### ZrHfMo4N6 (R3): determination of the biaxial strain in the (0001) plane required for a specified mean nearest-neighbour distance

The task is to find the biaxial strain in the (0001) plane at which the mean nearest-neighbour distance of ZrHfMo4N6 (R3) reaches 2.198 Å, to within 0.001 Å. Calculations with PET-OMat-S in UPET are used to answer it. For this study, calculations are possible at -1.6, -0.8, 0, +0.8 and +1.6 % and at no other setting.

The initial run was made at 0 % and gave 2.203 Å. It is known that stretching a crystal usually moves its atoms apart. As the present value is too high, the next run uses -1.6 %, which returns 2.194 Å.

A straight line through the last two runs suggests -0.89 %. The nearest setting that can be used is -0.8 %, giving 2.198 Å. This is within tolerance of the target, so the search ends after three runs.